This section searches 12 crystals that contain platinum for one with a formation energy of -0.56 eV/atom to within 0.06 eV/atom, calculating the formation energy of each candidate in turn with SCAN in VASP.

Known mean atomic mass of the candidates:

| candidate | structure | mean atomic mass (u) |
|---|---|---|
| Pt3Sn | Cu3Au type | 176 |
| Ti2Al2Cu2PdPt | P-4m2 | 72 |
| Pd2Pt2SiGe | Pmmm | 117 |
| AlCu2Pt | P2/m | 87 |
| InPt3 | Cu3Au type | 175 |
| CuPt | NiAs type | 129 |
| Ti4NiPt3Ge4 | R3m | 94 |
| Rb2PtF6 | P-3m1 | 53 |
| PtSiGe | half-Heusler | 99 |
| Ti2Al2Cu2PtIr | P-4m2 | 83 |
| ZrPtGe | half-Heusler | 120 |
| PtIr | R-3m | 194 |

Earlier results for crystals that contain platinum show that those with a higher mean atomic mass mostly have a higher formation energy. This guides the choice of candidates.

Starting with InPt3 gives -0.43 eV/atom. The value is above the target. The next candidate, CuPt, has a lower mean atomic mass (129 u) and gives 0.30 eV/atom. With CuPt the result moved away from the target. The dependence on mean atomic mass is only approximate, and further candidates are tried. Since the result exceeds the target, the search turns to Ti2Al2Cu2PdPt, whose mean atomic mass is lower, at 72 u. Its result is -0.81 eV/atom. The value is below the target. The next candidate, AlCu2Pt, has a higher mean atomic mass (87 u) and gives -0.55 eV/atom. This crystal satisfies the tolerance for the target value -0.56 eV/atom, which ends the search after four runs.